Searching over the pressure for a wanted density of GaInSb2 (R3m)

At which pressure does the density of GaInSb2 (R3m) reach 5.751 g/cm³, within 0.030 g/cm³? We answer this with calculations using PBE in GPAW 26.7.0. Only a fixed set of settings is available. These are 0, 1.5, 3 and 6 GPa.

We begin with 0 GPa. This gives 5.385 g/cm³. So far the result is too low. Since pressure raises the density, we move to 3 GPa. The result is 5.735 g/cm³. The tolerance is met. The search took two runs in total.